# Adjusting the transverse strain of Al2AsP (P-4m2) by strain along [001] under uniaxial stress

This section describes a search for the strain along [001] under uniaxial stress that brings the transverse strain of Al2AsP (P-4m2) to 1.0 %, within 0.1 %. All runs use PET-OMAD-S in UPET 0.3.1. The set of admissible settings is restricted to -3, -1.5, +1.5 and +3 %.

The search begins at -1.5 %, where the result is 0.5 %. With the value too low, the relation that a crystal that is stretched in one direction usually shrinks across it determines the side on which to continue. The run at -3 % returns 1.0 %. The result at -3 %, 1.0 %, lies within the tolerance, and the search ends after two runs.